The aim is to find the biaxial strain in the (0001) plane at which the density of NbWCN (P3m1) reaches 11.30 g/cm³, within 0.03 g/cm³. Calculations with PBE in VASP 6.6.1 answer this. The available runs cover the settings -1.2, 0, +1.2 and +2.4 %. No other setting can be run.

Starting at +2.4 %, the calculation returns 11.10 g/cm³.

The value obtained so far was too low. It is known that stretching a crystal usually lowers its density. The next run therefore used +1.2 %, on the side this points to. It gave 11.31 g/cm³.

With this result, the target of 11.30 g/cm³ is met within the tolerance. The search is complete.

Interpolation between the calculated points gives about +1.26 % for exactly 11.30 g/cm³.